We search for the biaxial strain in the (11-20) plane that brings the volume per atom of GaAlN2 (P3m1) to 11.30 Å³ within 0.02 Å³, using SevenNet-0 in SevenNet. The setup permits calculations at -1, 0, +1 and +2 % and at no other settings.

We start at 0 % and obtain 11.16 Å³. The current result is too low, and stretching a crystal usually gives it more volume. The search therefore tries +1 % next and obtains 11.31 Å³. This lies within the tolerance around the target of 11.30 Å³, so the search stops after two runs.